A search of crystals of three elements for a given Debye temperature

We look for a Debye temperature of 207 K, within 20 K, among 15 crystals of three elements. Each candidate gets its own PET-MAD-S 1.6 calculation in UPET 0.3.1.

Below are the candidates with their volume per atom, taken from earlier calculations.

```
candidate,structure,volume per atom (Å³)
Ga3SbAs2,I-4m2,24.770
Ge5SnN8,R-3m,10.463
WMo2N3,P-6m2,10.115
MgSiAs2,Pna2_1,23.575
MgHgSe2,P-4m2,27.995
PdPtGe,Amm2,15.330
Al4AsP3,Pmm2,21.094
Cd4Te3Se,P-43m,33.615
Si4GeSn5,R3m,27.481
CsPbI3,Cmcm,46.575
HgPbS2,P4/mmm,24.081
TaNbGe2,P4/mmm,17.812
HfNF,P-1,13.517
YSc4N5,C2/m,11.969
CsLi2Cl3,Cmcm,26.958
```

For crystals of three elements, volume per atom and Debye temperature mostly move in opposite directions in earlier results. A larger volume per atom thus points to a lower Debye temperature. This rule is limited to crystals of three elements. The first candidate is CsLi2Cl3. Its Debye temperature comes out at 181 K. Below target. We move to a smaller volume per atom and calculate HgPbS2, at 24.081 Å³. This gives 201 K. This crystal meets the target. No further candidates are needed.